Using the unnamed code at the PBE level, we search for the thickness of a film with (11-20) faces at which the band gap of HgSnCO (R3m) equals 0.384 eV within 0.030 eV. Calculations could be carried out only at 3.6, 7.2, 10.9 and 14.5 Å.

A first calculation is made at 3.6 Å, giving 0.742 eV.

A result that is too high at the outermost setting leaves only one direction open. The subsequent run therefore used 10.9 Å, for which the value was 0.401 eV.

The value thus meets the target of 0.384 eV within the stated tolerance, and the search ends here after two runs.